The target is a volume per atom of 20.306 Å³ for HfSi2GeO8 (P3m1), within 0.050 Å³. To find the pressure that gives it, runs with r2SCAN in VASP 6.6.1 were made. Only the following settings are available for the runs: 0, 1.5, 3 and 4.5 GPa.

With the first setting, 0 GPa, the value is 20.690 Å³. So far the value is too high. Since pressure lowers the volume per atom, the next setting lies on the side that corrects this, and 1.5 GPa gives 20.445 Å³.

The last two runs, joined by a straight line, point to about 2.4 GPa. Taking the nearest setting, 3 GPa, gives 20.213 Å³. Although 20.306 Å³ lies between the results for 1.5 GPa and 3 GPa, two neighbouring settings, neither is within the tolerance, and the search stops without a match. The nearer is 3 GPa, giving 20.213 Å³. Linear interpolation between them reaches the target at about 2.4 GPa.